## Crystals that contain selenium screened by transverse speed of sound

Question: which of the 12 crystals that contain selenium has a transverse speed of sound of 2.282 km/s, within 0.100 km/s? The transverse speed of sound is calculated with PET-OMat-S+D3(BJ) in UPET, one candidate at a time. The volume per atom of each candidate is known from earlier calculations:

```
candidate         volume per atom (Å³)
Cd4HgSe5 (Imm2)                  28.87
HgCdSe2 (P3m1)                   29.15
CsRbK2Se6 (Cm)                   32.42
SrMgSe2 (R-3m)                   24.69
Zn3TeSe2 (I-4m2)                 24.47
FeSeS (P2_12_12)                 14.68
BaSe3 (P4/mbm)                   26.84
AlInSe3 (R3c)                    22.73
ZnGa4CdSe8 (C2)                  24.66
Cd4TeSeS2 (I-4)                  28.22
FeSeS (P2/m)                     14.72
ZnSe (wurtzite)                  22.68
```

In earlier results for crystals that contain selenium, the transverse speed of sound is mostly lower where the volume per atom is larger. This is used to select among the candidates.

First, ZnGa4CdSe8. Result: 2.100 km/s. Since the last result is too low, the next candidate has a smaller volume per atom: Zn3TeSe2, at 24.47 Å³, giving 2.112 km/s. Below the target, so the choice moves to a smaller volume per atom. ZnSe (22.68 Å³) gives 2.270 km/s. The result matches the target 2.282 km/s, so this is the crystal looked for. The search stops after three runs.